The aim is to find the thickness of a film with (001) faces that brings the surface energy of MoGe2 (Pnma) to 2.323 J/m², within 0.010 J/m². We answer this with PET-MAD-S 1.6 in UPET. The available settings are limited to 4.3, 8.5, 12.8 and 17.1 Å.

The first run, at 12.8 Å, gives 2.536 J/m².

This is too high, and a single run does not show which way to go, so we add a run at 8.5 Å. It gives 2.524 J/m².

The value moves toward the target but does not reach it. We go further, to 4.3 Å, and obtain 2.325 J/m².

This satisfies the tolerance, and the search concludes.